Which strain along [111] under uniaxial stress gives CsRbSnI6 (F-43m) a volume per atom of 42.94 Å³, within 0.03 Å³? Each run is a PBEsol calculation in GPAW. Only the settings 0, +0.75, +1.5 and +2.25 % are open for runs.

At 0 % the calculation gives 42.37 Å³. Current value: too low. It is known that stretching a crystal usually gives it more volume. This points to +1.5 % as the next setting, and it gives 42.74 Å³. A straight line through the last two runs reaches the target at about +2.31 %. Nearest available setting: +2.25 %, giving 42.94 Å³. This meets the target within the tolerance, and no further runs are needed.